At which biaxial strain in the (0001) plane does the maximum zone-centre phonon frequency without LO shift of CaLiP (P-62m) come to 410 cm⁻¹, within 1 cm⁻¹? This is answered by PBEsol calculations carried out in Quantum ESPRESSO. Results can be obtained at -1, 0, +1 and +2 % and at no intermediate or additional settings.

A first run is made at 0 %, giving 400 cm⁻¹. Since the result is too low and one run does not show the direction, +2 % is tried next. The result is 382 cm⁻¹. From a straight line through the last two results, the target is expected at about -1.1 %. The run at -1 %, the nearest possible, gives 410 cm⁻¹. Since the target is reached within the tolerance, the search is complete.